The aim is to find, among 12 crystals that contain tellurium, one with a minimum direct gap of 0.36 eV, to within 0.04 eV. The minimum direct gap is calculated with LDA in GPAW 26.7.0 with local orbitals, one candidate at a time. The geometries used were relaxed with PBE+D3(BJ) in advance. Listed below is the mean atomic mass of each candidate, known beforehand.

```
candidate         mean atomic mass (u)
BiAsTeSe2 (R3m)                  113.9
Mo4TeSeS6 (Pm)                    65.2
Bi2Te3 (R-3m)                    160.2
Ga4Te2SeS (Cm)                    80.6
Al4Te2SeS (Cm)                    59.3
WMoTeS3 (P3m1)                    83.9
Mo4TeSe6S (Pm)                    84.8
Mo2TeSeS2 (Cm)                    77.1
Al3Ga5Te8 (P3m1)                  90.6
In4Te2SeS (Cm)                   103.2
Mo2TeS3 (P3m1)                    69.3
W2TeS3 (P3m1)                     98.6
```

Earlier results suggest that, within crystals that contain tellurium, the minimum direct gap is mostly smaller where the mean atomic mass is higher. This informs the next choice.

1. First comes W2TeS3. Its minimum direct gap is 1.11 eV.
2. As the value is above the target, Bi2Te3 is chosen next for its higher mean atomic mass of 160.2 u. It yields 0.22 eV.
3. That is too low. The next candidate has a lower mean atomic mass: BiAsTeSe2 (113.9 u), which gives 0.37 eV.

The result is close enough to the target, and the search among crystals stops here.